At what thickness of a film with (11-20) faces does AlWCN (P3m1) have a mean nearest-neighbour distance of 1.9244 Å, to within 0.0007 Å? I find out with calculations in UPET, using PET-OMat-S. For this question I am restricted to runs at 4.7, 6.2, 7.8 and 9.4 Å.

The run at 7.8 Å comes first and gives 1.9212 Å. That is too low, and one run does not show which way to go, so I make a second run at 9.4 Å. It gives 1.9242 Å. With this value inside the tolerance, the search is complete after two runs.